Search among crystals of three elements for a target minimum direct gap

Which of 14 crystals of three elements has a minimum direct gap of 2.6 eV, within 0.1 eV? The minimum direct gap is calculated with revPBE+D3(BJ) in CP2K, one candidate at a time. Known mean atomic mass of the candidates:

```
candidate                   mean atomic mass (u)
AlB3N4 (Imm2)                                 14
GaIn3P4 (P-43m)                               67
Ga4InN5 (I-4m2)                               46
InCuTe2 (I-42d)                              108
TlPbBr3 (cubic perovskite)                   130
BaSeO4 (F-43m)                                47
Zn3CdF8 (C2/m)                                38
GaAlN2 (R3m)                                  31
BiIO (P4/nmm)                                117
KNO2 (Cm)                                     21
Na3SbS3 (R3c)                                 41
Na3BrCl2 (P-6m2)                              37
Zn3Sb2O8 (P2_1/c)                             44
ZnSnP2 (I-42d)                                62
```

The choice is guided by earlier results for crystals of three elements: a higher mean atomic mass usually comes with a smaller minimum direct gap. First candidate: Zn3Sb2O8. Its minimum direct gap comes out as 1.0 eV. The result lies below the target, so AlB3N4 is tried next, as its mean atomic mass is lower (14 u). It gives 2.8 eV. The last two results, joined by a straight line, suggest a mean atomic mass of about 17 u. The nearest candidate still available is KNO2 at 21 u. It gives 2.6 eV. This is within the tolerance, and the search stops at this crystal after three runs.